Searching films with (001) faces that contain platinum for a wanted surface energy

The goal is a surface energy of 2.033 J/m², within 0.060 J/m². The candidates are 13 films with (001) faces that contain platinum. We compute them one by one using EAM in LAMMPS.

Earlier calculations already give the mean nearest-neighbour distance for each candidate. The table shows them.

| candidate | crystal structure | film | mean nearest-neighbour distance (Å) |
|---|---|---|---|
| Ag2Pt3(001) | C2/m | 4.5 Å | 2.70 |
| Pt(001) | fcc | 9.8 Å | 2.70 |
| Al2Cu2Pt(001) | C2/m | 8.9 Å | 2.58 |
| Au8Pt(001) | I4/mmm | 4.1 Å | 2.69 |
| Pt2Mo(001) | Immm | 4.1 Å | 2.60 |
| Fe2CoPt(001) | Cmcm | 6.1 Å | 2.44 |
| Pd3Pt2(001) | Immm | 20.9 Å | 2.71 |
| Co3Ni2Pt(001) | I4_1/amd | 5.3 Å | 2.54 |
| CoNiPt(001) | P2/m | 12.8 Å | 2.51 |
| Ni3CuPt2(001) | P2/m | 12.5 Å | 2.51 |
| Pd2Pt3(001) | C2/m | 8.7 Å | 2.71 |
| Pd2Pt(001) | I4/mmm | 11.9 Å | 2.73 |
| AuPt3(001) | C2/c | 9.1 Å | 2.76 |

We can lean on earlier results for films with (001) faces that contain platinum. In those, the surface energy is mostly lower where the mean nearest-neighbour distance is larger. So we pick candidates with that in mind.

1. We calculate Al2Cu2Pt(001) first and get 1.694 J/m².
2. The value is below the target. Next comes a crystal with a smaller mean nearest-neighbour distance: CoNiPt(001), at 2.51 Å. Its result is 2.563 J/m².
3. A linear estimate from the last two points says the mean nearest-neighbour distance should be about 2.55 Å. The closest remaining candidate is Co3Ni2Pt(001), with 2.54 Å. Its result is 2.045 J/m².

This meets 2.033 J/m² within the tolerance. So the search has found its crystal.